Using r2SCAN+rVV10 in the unnamed plane-wave code, I calculated the maximum gap near the Fermi level for one candidate at a time, to find which of 9 iodine-doped crystals reaches 0.502 eV within 0.050 eV.

As a starting point, here are the distances to the site's neighbours of the candidates from earlier calculations.

```json
[
  {"candidate": "Ga2TeS2", "crystal structure": "I4_1md", "defect": "I-doped, cell of 30 atoms", "mean distance to neighbours (Å)": 2.66},
  {"candidate": "GeAs2Te4", "crystal structure": "R-3m", "defect": "I-doped, cell of 28 atoms", "mean distance to neighbours (Å)": 3.11},
  {"candidate": "In2S3", "crystal structure": "R-3c", "defect": "I-doped, cell of 30 atoms", "mean distance to neighbours (Å)": 3.11},
  {"candidate": "GeS", "crystal structure": "Pnma", "defect": "I-doped, cell of 32 atoms", "mean distance to neighbours (Å)": 2.95},
  {"candidate": "Ge4TeSeS2", "crystal structure": "Pm", "defect": "I-doped, cell of 32 atoms", "mean distance to neighbours (Å)": 3.00},
  {"candidate": "InS", "crystal structure": "Pnnm", "defect": "I-doped, cell of 32 atoms", "mean distance to neighbours (Å)": 3.03},
  {"candidate": "SnSb2Te4", "crystal structure": "R-3m", "defect": "I-doped, cell of 28 atoms", "mean distance to neighbours (Å)": 3.22},
  {"candidate": "SnS2", "crystal structure": "CdI2 type", "defect": "I-doped, +1.6% biaxial strain in the (0001) plane, cell of 27 atoms", "mean distance to neighbours (Å)": 3.01},
  {"candidate": "Ag3SeNO3", "crystal structure": "R3c", "defect": "I-doped, cell of 32 atoms", "mean distance to neighbours (Å)": 1.93}
]
```

The search was guided by a trend seen in earlier results for iodine-doped crystals, namely that a larger distance to the site's neighbours mostly comes with a smaller maximum gap near the Fermi level.

The first calculation, for I-doped In2S3, gave 0.844 eV. To bring the value down, the next crystal needed a larger distance to the site's neighbours. I took I-doped SnSb2Te4, with 3.22 Å, and the result was 0.470 eV. That result identifies the crystal I was looking for, and no further candidates were examined.